We sought the share of O replaced by S at which the volume per atom of ZnO (zinc blende) reaches 17.70 Å³, within 0.40 Å³. The volume per atom was calculated with MACE-MPA-0 in MACE. Only 0, 25, 50, 75 and 100 % are available as settings for the runs.

At 25 %, the result is 13.99 Å³. The value falls short of the target. A second run at 0 % gives 12.43 Å³. From a straight line through the last two results, the target lies at about 84 %. At 75 %, the closest setting, the value is 17.87 Å³. The search stops here, since the result matches 17.70 Å³ within the tolerance.